This section asks which share of Cu replaced by V gives Al2Cu (I4/mcm) a density of states near the Fermi level of 0.496 states/eV per atom, within 0.009 states/eV per atom. Each run is an r2SCAN calculation in VASP 6.6.1. Runs are only possible at the following settings: 0, 6.25, 12.5 and 25 %.

At 12.5 %, the starting point, the result is 0.388 states/eV per atom. This is too low, and a single run does not show which way to go, so a second run follows at 0 %. It gives 0.319 states/eV per atom. A linear estimate through the two most recent results points to about 32.1 %. At 25 %, the nearest setting available, we get 0.491 states/eV per atom. This is close enough to the target of 0.496 states/eV per atom, within the tolerance, and the search ends after three runs.